Which of 10 crystals of space group P-31m has a formation energy of -1.8981 eV/atom, within 0.0600 eV/atom? The formation energy is calculated with PBEsol in VASP, one candidate at a time. Known values of mean atomic mass for all candidates are as follows.

| candidate | mean atomic mass (u) |
|---|---|
| V6CN2 | 38 |
| SrBi2S6 | 78 |
| LiScPb2O6 | 56 |
| Li2ZrF6 | 24 |
| Cr2N | 39 |
| Ta6CN2 | 125 |
| CdP2O6 | 30 |
| CrP2O6 | 23 |
| CdAs2O6 | 40 |
| Nb6CN2 | 66 |

Among crystals of space group P-31m, a higher mean atomic mass has mostly gone with a higher formation energy in earlier results. The search uses this as a guide.

SrBi2S6 is the first candidate. Its formation energy is -0.2900 eV/atom. Too high. Next comes CrP2O6, whose mean atomic mass is lower at 23 u, and it gives -1.9369 eV/atom. That value lies within the tolerance, and the search among crystals ends here after two runs.